## Screening of crystals that contain hafnium for a target maximum zone-centre phonon frequency without LO shift

The search covers 15 crystals that contain hafnium, with the aim of finding a maximum zone-centre phonon frequency without LO shift of 426 cm⁻¹ (tolerance 20 cm⁻¹). Candidates were calculated one after another with PET-OMAD-S in UPET. The candidates and their bulk moduli, as obtained in earlier calculations, are as follows.

| candidate | bulk modulus (GPa) |
|---|---|
| HfTiW2O8 (Cmm2) | 241 |
| Zr3Hf2NbN6 (P3m1) | 245 |
| HfNbWC3 (P3m1) | 287 |
| HfTi2WSi4 (Pm) | 165 |
| BaHfInGe2 (Cmmm) | 57 |
| Hf2SiC (R-3m) | 156 |
| HfTaVN3 (P3m1) | 266 |
| HfWSi (Pnma) | 193 |
| Hf4CN3 (Pm-3m) | 260 |
| Zr2Hf5N7 (C2/m) | 259 |
| ZrHf2Ti2N5 (Imm2) | 248 |
| Hf3Ti5N8 (Pmmm) | 260 |
| ZrHfGa (Ima2) | 106 |
| ZrHf2TiN4 (Cm) | 239 |
| HfZnCu2Se4 (I-4) | 68 |

For crystals that contain hafnium, earlier results indicate that the maximum zone-centre phonon frequency without LO shift tends to be higher when the bulk modulus is higher. This was used to select the next candidate.

First, ZrHf2TiN4 was calculated. The result is 581 cm⁻¹. Too high. Moving to a lower bulk modulus, the next candidate is HfTi2WSi4 (165 GPa), which yields 439 cm⁻¹. This crystal is the one sought, and the search ends after two runs.